We are looking among 8 crystals with the zinc-blende structure for one with an electronic permittivity of 6.1, to within 0.2. Each candidate is calculated separately with LDA in Quantum ESPRESSO 7.5. Before these calculations, all structures had been relaxed with PBE. Before starting, it helps to have the band gap of each candidate at hand. These values come from earlier calculations:

| candidate | band gap (eV) |
|---|---|
| BN | 4.41 |
| BP | 1.20 |
| AlAs | 1.41 |
| AlN | 3.25 |
| GaP | 1.36 |
| BAs | 1.14 |
| AlP | 1.50 |
| GaN | 1.56 |

Earlier results tell us that for crystals with the zinc-blende structure, the electronic permittivity is mostly lower when the band gap is larger. That guides the choice here. We start with GaP, which gives 11.4. The result is above the target. We move to a larger band gap and pick AlN (3.25 eV), which gives 4.6. Since we fell short, we look for a smaller band gap. GaN, at 1.56 eV, gives 6.2. That is close enough to 6.1, and this crystal is the one we were after.